### Selecting from crystals of four elements by longitudinal speed of sound

Using UPET with PET-OMAD-S, we screen 12 crystals of four elements one by one for a longitudinal speed of sound of 3.5 km/s within 0.2 km/s.

For guidance, the mean atomic mass of each candidate is listed:

| candidate | structure | mean atomic mass (u) |
|---|---|---|
| Ti3Mo3C2O4 | P-3m1 | 43.29 |
| ScAl2InN4 | P3m1 | 33.72 |
| InCuAu2Sb | P3m1 | 138.81 |
| ZnHg3Te2S2 | Cm | 123.31 |
| PdPtPbSb | P3m1 | 157.62 |
| BaZnGaPt | R3m | 116.88 |
| TiVW2N2 | Imm2 | 82.42 |
| ZrAlWC | P-6m2 | 78.51 |
| GaIn2AsN2 | Imm2 | 67.05 |
| Ba2Mg4SbAs3 | Cm | 71.84 |
| ZnHgSeS | P3m1 | 94.25 |
| Al3GaP2N2 | P3m1 | 30.08 |

Among crystals of four elements, a higher mean atomic mass has mostly gone with a lower longitudinal speed of sound in earlier results, and this guides the search.

ScAl2InN4 is tried first, with a longitudinal speed of sound of 7.5 km/s.

This is too high, so a crystal with a higher mean atomic mass follows: ZnHg3Te2S2 (123.31 u), giving 3.1 km/s.

The linear estimate is a mean atomic mass of about 115.17 u. BaZnGaPt, whose mean atomic mass is 116.88 u, comes nearest and gives 3.2 km/s.

Since the value lies below the target, we turn to TiVW2N2, whose mean atomic mass is lower at 82.42 u. It gives 5.9 km/s.

Since the value lies above the target, we turn to ZnHgSeS, whose mean atomic mass is higher at 94.25 u. It gives 3.6 km/s.

With this result, the crystal matching 3.5 km/s is found.